Calculations with revPBE in SIESTA serve to locate the biaxial strain in the (001) plane at which ScInCu2O4 (P2/m) reaches an in-plane stress of -1.8 GPa, within 0.2 GPa. The available settings were limited to -1, -0.5, +0.5 and +1 %.

At -0.5 %, the first run yields -0.9 GPa. The value so far is too high. Since more stretching needs more tensile stress, the next setting is -1 %, which gives -1.9 GPa. That result lies close enough to -1.8 GPa, so no further run is needed.